## The formation energy of Si3SnO8 (Immm) as a function of share of Si replaced by Hf

I sought the share of Si replaced by Hf at which the formation energy of Si3SnO8 (Immm) comes to −2.843 eV/atom with a tolerance of 0.060 eV/atom, running PBE calculations in the unnamed code at several settings. Calculations are available only at the following settings: 0, 33.3, 66.7 and 100 %.

The run at 66.7 %, with which I began, gives −2.649 eV/atom. That is too high, but from one point alone I cannot tell which direction lowers it. I therefore tried 0 % and obtained −2.223 eV/atom. A linear estimate from the last two results places the target near 97 %. I therefore ran at 100 %, the closest setting available, which gives −2.965 eV/atom. I have to conclude that none of the available settings is within the tolerance. The results for the neighbours 66.7 % and 100 % bracket the target of −2.843 eV/atom. Of these, 100 % comes closest, giving −2.965 eV/atom. A straight line through the two results would meet the target at roughly 87 %.